## Selecting from crystals of space group P4mm that contain phosphorus by their lattice parameters a

This section searches 8 crystals of space group P4mm that contain phosphorus for one with a lattice parameter a of 4.394 Å, to within 0.010 Å. Candidates are calculated one at a time with PBEsol in the unnamed code.

The mean atomic mass of every candidate is already known and is listed in the following table.

<table>
<tr><th>candidate</th><th>mean atomic mass (u)</th></tr>
<tr><td>CsTi2PC</td><td>54.3</td></tr>
<tr><td>SrMg2AsP</td><td>48.4</td></tr>
<tr><td>SrCd2AsP</td><td>83.7</td></tr>
<tr><td>SrHg2AsP</td><td>118.9</td></tr>
<tr><td>Zn2Ni2AsP</td><td>59.0</td></tr>
<tr><td>KTi2PC</td><td>35.6</td></tr>
<tr><td>RbTi2PC</td><td>44.8</td></tr>
<tr><td>SrZn2AsP</td><td>64.9</td></tr>
</table>

Earlier results suggest a useful rule for crystals of space group P4mm that contain phosphorus: where the mean atomic mass is higher, the lattice parameter a is mostly larger as well. The search followed this rule in choosing candidates.

As a starting point, Zn2Ni2AsP is calculated, giving a lattice parameter a of 3.427 Å. With the result too low, SrHg2AsP is chosen next for its higher mean atomic mass of 118.9 u. It gives 4.403 Å. With this result the search is complete: this crystal is the one that was looked for, and it took two runs to find it.